The task is to find the pressure at which La2ZnNiS6 (R-3) has a density of 5.23 g/cm³, to within 0.01 g/cm³. The answer is sought through PET-OMAD-S calculations in UPET. The available runs are limited to the settings 0, 1, 2 and 4 GPa.

At 0 GPa, the starting point, the result is 5.16 g/cm³.

It is known that pressure raises the density. With the current value too low, the appropriate next setting is therefore 1 GPa, giving 5.23 g/cm³.

The result meets the target within the tolerance, and the search stops here, after two runs.